# Search among crystals that contain scandium for a given shear modulus

Sought: which of 12 crystals that contain scandium has a shear modulus of 50.16 GPa, within 5.00 GPa. The shear modulus is calculated with PET-OMat-S in UPET, one candidate at a time. Values of mean nearest-neighbour distance from earlier calculations are given for each candidate in the table below.

```
candidate,structure,mean nearest-neighbour distance (Å)
NaSc3HgSb3As,R3m,2.7782
Sc2Al2GaInN6,P1,2.0954
ScH2,fluorite,2.0706
YSc6InN8,C2/m,2.2544
NaLi6Sc,R-3m,2.9903
Sc2Al2Sn,P4/mbm,2.7350
LaScAl2N4,R-3m,2.1999
Sc5Ga2N7,R-3m,2.2191
ScAlO3,R3c,1.9277
Y2ScAlN4,R-3m,2.2775
ScZr3N,Cmcm,2.4002
Ba4Y2ScGaSe10,Cm,2.7826
```

The choice was guided by earlier results for crystals that contain scandium: where the mean nearest-neighbour distance is larger, the shear modulus is mostly lower.

1. ScAlO3 is calculated first. Its shear modulus comes out as 97.30 GPa.
2. Above target, so the next candidate has a larger mean nearest-neighbour distance: Y2ScAlN4 at 2.2775 Å, giving 97.60 GPa.
3. Contrary to the rule of thumb, the value for Y2ScAlN4 lies further from the target. Evidently more than the mean nearest-neighbour distance matters. The search proceeds. To bring the result down, Sc2Al2Sn is calculated next, with a larger mean nearest-neighbour distance of 2.7350 Å. It gives 24.93 GPa.
4. Below target, so the next candidate has a smaller mean nearest-neighbour distance: ScZr3N at 2.4002 Å, giving 52.34 GPa.

This crystal matches the target, so the search is stopped. Total: four runs.